I want the strain along [001] under uniaxial stress at which NiPdPt2Ge4 (Pm) has a volume per atom of 15.18 Å³, to within 0.01 Å³. The runs are PBEsol calculations in VASP. My calculations are restricted to -4.5, -3, -1.5 and 0 %, so the answer has to come from those runs.

I start at 0 %, which gives 15.37 Å³.

The value so far is too high. Since stretching a crystal usually gives it more volume, I moved to −1.5 %, which gives 15.30 Å³.

Taking the last two points as a straight line puts the target at roughly −4.1 %, so I go to −4.5 %, the nearest setting. It gives 15.17 Å³.

Close enough to 15.18 Å³. I stop the search after three runs.